Goal: the strain along [11-20] under uniaxial stress at which the mean nearest-neighbour distance of Nb3Al2Mo3C4 (P-3m1) reaches 2.2815 Å, within 0.0006 Å. Calculations use LAK in VASP. The available settings are -1.5, -1, -0.5 and 0 %. No others can be run.

At 0 %, the first calculation gives 2.2831 Å. Current value: too high. Since stretching a crystal usually moves its atoms apart, the search moves toward -1 %. The run at -1 % gives 2.2776 Å. A straight line through the last two runs reaches the target at about -0.29 %. The nearest available setting is -0.5 %. It gives 2.2803 Å. The search ends without a match. Settings -0.5 % and 0 % bracket the target of 2.2815 Å. Neither is close enough. -0.5 % comes closest, with 2.2803 Å. Interpolating between the two gives about -0.29 %.